### Screening crystals of space group R3m for a chosen maximum zone-centre phonon frequency without LO shift

This search covers 13 crystals of space group R3m. The target is a maximum zone-centre phonon frequency without LO shift of 754 cm⁻¹, within 20 cm⁻¹, and each candidate gets its own PET-OMAD-S run in UPET.

Earlier calculations give the mean nearest-neighbour distance of each candidate. They are listed below.

\begin{tabular}{lr}
\hline
candidate & mean nearest-neighbour distance (Å) \\
\hline
HgSiN2 & 1.85 \\
MgSnN2 & 2.05 \\
K4ZnBiAs & 3.00 \\
Al4InP5 & 2.38 \\
ZrSiC2 & 1.97 \\
BeHg3SeS3 & 2.37 \\
Hg5Te2Se3 & 2.68 \\
TaNb2WP4 & 2.45 \\
SiSn2Pb5 & 2.82 \\
AgPtIr3 & 2.70 \\
Zn5SeS4 & 2.33 \\
ZrHf2Nb2N5 & 2.22 \\
LiSiGe & 2.50 \\
\hline
\end{tabular}

Earlier results for crystals of space group R3m show that a larger mean nearest-neighbour distance mostly goes with a lower maximum zone-centre phonon frequency without LO shift. This guides the choice. First candidate: Zn5SeS4, with 337 cm⁻¹. The value is below the target. We move to a smaller mean nearest-neighbour distance and try HgSiN2 (1.85 Å), which gives 1046 cm⁻¹. Fitting a straight line to the last two results points to about 2.05 Å in mean nearest-neighbour distance. Among those left, MgSnN2 is nearest with 2.05 Å. Its result is 660 cm⁻¹. A line through the last two points suggests a mean nearest-neighbour distance of roughly 2.00 Å. Among those left, ZrSiC2 is closest at 1.97 Å and gives 756 cm⁻¹. This crystal fits, and the search is done after four runs.